Search for a specified mean nearest-neighbour distance among crystals that contain cobalt

The task is to identify which of 14 crystals that contain cobalt has a mean nearest-neighbour distance of 2.6543 Å, within 0.0200 Å. The mean nearest-neighbour distance is calculated for one candidate at a time with PBE in Quantum ESPRESSO 7.5.

The mean atomic masses of the candidates are known beforehand and are tabulated below.

| candidate | structure | mean atomic mass (u) |
|---|---|---|
| CoNi2Ru2Si10 | Imm2 | 43.95 |
| CoNiGe | P3m1 | 63.42 |
| Co2PtRuSi8 | R3m | 53.22 |
| KCoO4 | I4_1/a | 27.00 |
| TiCoRuMo | Pmmm | 75.95 |
| Nb7Co6 | R-3m | 77.23 |
| Co2SO | P-6m2 | 41.48 |
| Co6WMo | P-6m2 | 79.17 |
| LiCoSe2 | R-3m | 55.95 |
| CoNiCu2 | Pmm2 | 61.18 |
| AlCoMo | P31m | 60.62 |
| Co2Cu2N | P4/mmm | 51.79 |
| KCoF3 | cubic perovskite | 31.01 |
| CaZrCo10 | P6/mmm | 60.05 |

Within crystals that contain cobalt, earlier results show a larger mean nearest-neighbour distance for most of those with a higher mean atomic mass. This serves as a guide in choosing among the candidates.

For AlCoMo, the first candidate, the calculated mean nearest-neighbour distance is 2.4417 Å.

Since the result falls short of the target, the next candidate should have a higher mean atomic mass. This is TiCoRuMo (75.95 u), which gives 2.6521 Å.

The search is therefore complete, with this crystal as the result after two runs.